# How the biaxial strain in the (010) plane was adjusted to set the mean nearest-neighbour distance of GaIn3As2P2 (Cm)

We searched for the biaxial strain in the (010) plane at which GaIn3As2P2 (Cm) had a mean nearest-neighbour distance of 2.482 Å, allowing a deviation of 0.002 Å. All runs used WC in SIESTA. We restricted ourselves to -1.6, -0.8, 0, +0.8 and +1.6 %, because no calculations could be carried out at any other setting.

As a starting point we chose 0 %. The result was 2.502 Å.

We were too high at this stage. Since stretching a crystal usually moves its atoms apart, we moved to −1.6 %, on the side that should correct this. That run gave 2.483 Å. This met the target of 2.482 Å within the tolerance, so we stopped.